Finding the share of Sr replaced by Ba at which SrZrO3 (Pnma) reaches a target band gap

Target: a band gap of 3.496 eV for SrZrO3 (Pnma), with a tolerance of 0.020 eV. We vary the share of Sr replaced by Ba and calculate each case with PBE in CP2K. Only 0, 25, 50 and 75 % are possible settings for a run here.

We start at 0 % and get 3.653 eV. The first run used an end of the available range and gave a value above the target. Only settings on one side remain, so 25 % is run next. It gives 3.486 eV. That is inside the tolerance. No further runs are needed.